Which of 15 single layers comes to an electron affinity of 3.899 eV, give or take 0.100 eV? To find out, r2SCAN calculations in the unnamed code are run for one candidate at a time. Earlier calculations have already provided the band gap of every candidate, summarised in the table that follows.

| candidate | band gap (eV) |
|---|---|
| AlF3 | 9.8 |
| PbBr2 | 3.2 |
| AlN | 3.5 |
| Al6Se5S | 2.3 |
| WMoSe4 | 1.6 |
| MgTiP2S6 | 0.6 |
| MgCdCl4 | 5.0 |
| MgCdBr4 | 4.1 |
| SnTeSe | 0.4 |
| MgZnBr4 | 4.1 |
| GaAlN2 | 3.2 |
| Ge2BrN | 1.1 |
| MoTeSe | 1.3 |
| BP | 1.1 |
| NaNbCl6 | 2.6 |

The choice is guided by earlier results for single layers, in which the electron affinity mostly falls as the band gap rises.

The crystal GaAlN2 comes first, and its electron affinity turns out to be 2.337 eV. The value is too low, which points to a smaller band gap. The next choice, MgTiP2S6 at 0.6 eV, yields 4.158 eV. The value is too high, which points to a larger band gap. The next choice, Ge2BrN at 1.1 eV, yields 4.176 eV. Contrary to the rule of thumb, Ge2BrN took the result further from the target, which shows that the band gap does not decide the matter alone. The search goes on. To bring the result down, a crystal with a larger band gap is needed, and WMoSe4, with a band gap of 1.6 eV, gives 3.888 eV. The result lies within the allowed deviation from the target, and this crystal ends the search.